Which biaxial strain in the (001) plane brings the density of Fe2Ni8PdPt (P2/m) to 9.95 g/cm³? We accept results within 0.03 g/cm³. Each run is done with VASP 6.6.1 at the PBE level. Runs are only possible at 0, +1, +2 and +3 %.

The search begins at 0 %, with a result of 10.27 g/cm³.

The last result is too high. The relevant physics is that stretching a crystal usually lowers its density. +2 % lies on the side this suggests. Its result is 10.02 g/cm³.

The last two runs suggest, by a straight line, a setting of about +2.6 %. The closest we can use is +3 %. It gives 9.89 g/cm³.

None of the available settings hits the target of 9.95 g/cm³. It sits between the results for the adjacent settings +2 % and +3 %. Both are outside the tolerance. Of the two, +3 % is closer, with 9.89 g/cm³. Linear interpolation reaches the target at about +2.5 %.